Finding the pressure that gives Al3Cu2Ru5 (P2/m) the wanted density of states near the Fermi level

The goal is a density of states near the Fermi level of 1.047 states/eV per atom for Al3Cu2Ru5 (P2/m), within 0.006 states/eV per atom. We change the pressure and calculate the density of states near the Fermi level with PBE, using VASP. The structures used here come from an earlier relaxation with PBEsol, which is another method. You can run the calculation at 0, 5, 10, 15 and 20 GPa, but at no other setting.

Run 1 is at 20 GPa. We get 0.932 states/eV per atom. The result of the first run, at an end setting, is too low. This leaves settings on one side only. So 10 GPa is the next choice. It gives 0.983 states/eV per atom.

We draw a straight line through the last two results. It meets the target at about -2.5 GPa. We run at 0 GPa, the closest setting we have, and get 1.048 states/eV per atom. The result is within the tolerance. The search is done.